At which biaxial strain in the (100) plane does the band gap of Te6H2C7 (P-1) reach 1.082 eV, within 0.006 eV? We answer this with HSE06+D3 calculations in VASP. Runs can be carried out only at -1, -0.5, 0, +0.5 and +1 %, with no intermediate settings.

Starting from -0.5 %, the calculation gives 1.028 eV. The value is too low. To learn which way to move, a second run at 0 % is made, giving 1.064 eV. The last step went in the right direction but not far enough, so +0.5 % is next. It gives 1.096 eV. No available setting meets the tolerance. The target 1.082 eV falls between the results for 0 % and +0.5 %, of which +0.5 % comes closest at 1.096 eV, and a straight line between them reaches the target near +0.28 %.